Which of these 9 crystals of space group I4/mmm has an elastic constant C13 of 52.6 GPa, within 5.0 GPa? To find out, we calculate the elastic constant C13 candidate by candidate, with PBEsol in the unnamed plane-wave code. Before starting, it helps to recall the volume per atom of the candidates, known from earlier calculations:

| candidate | volume per atom (Å³) |
|---|---|
| NiRu2Si6 | 14.17 |
| WMo8 | 15.37 |
| TiW2 | 15.60 |
| AlAg2 | 16.00 |
| CsRe2P2 | 21.83 |
| TiNb2CN2 | 10.38 |
| Nb4Sn3 | 19.17 |
| Zr3C2N | 12.42 |
| BaNbSb2 | 28.91 |

To choose among the candidates, we use a trend seen in earlier results for crystals of space group I4/mmm: those with a larger volume per atom mostly show a lower elastic constant C13.

For Zr3C2N, the first crystal we calculate, the elastic constant C13 is 108.8 GPa. This is too high, so we turn to a crystal with a larger volume per atom: Nb4Sn3, whose volume per atom is 19.17 Å³. It gives 106.0 GPa. The result is above the target. We therefore choose a candidate with a larger volume per atom, namely CsRe2P2 at 21.83 Å³, and obtain 31.7 GPa. So the search ends without a match. Taking the results so far together with the rule that guided the search, the crystal we want should have a volume per atom between 19.17 Å³ and 21.83 Å³, yet none of the candidates we have not tried falls in that range. The closest we came was CsRe2P2, at 31.7 GPa.